Sought: which of 8 crystals of space group P3m1 has an effective hole mass of 0.25 mₑ, within 0.02 mₑ. The effective hole mass is calculated with optB88-vdW in CP2K, one candidate at a time. Structures were relaxed beforehand with PBEsol, not with the method used here. Earlier calculations give the following values of band gap for the candidates.

| candidate | band gap (eV) |
|---|---|
| Al3AsP2 | 1.508 |
| LaLuO3 | 4.137 |
| ZrSi5C6 | 0.721 |
| ZrSiC2 | 0.623 |
| Mg3Cd5SeS7 | 1.170 |
| Mg2Cd4Te3Se3 | 0.542 |
| Si4GeC5 | 1.810 |
| HfSi5C6 | 1.162 |

Among crystals of space group P3m1, a larger band gap has mostly gone with a larger effective hole mass in earlier results. The choice is guided by this.

The search starts with Al3AsP2, for which an effective hole mass of 0.32 mₑ is obtained.

Too high. Next comes Mg3Cd5SeS7, whose band gap is smaller (1.170 eV). Result: 0.45 mₑ.

The rule of thumb fails for Mg3Cd5SeS7: its result lies further from the target. The band gap therefore does not decide alone. More candidates follow. Since the last value exceeds the target, a candidate with a smaller band gap is chosen. Mg2Cd4Te3Se3 (0.542 eV) gives 0.26 mₑ.

This crystal meets the target. The search was completed in three runs.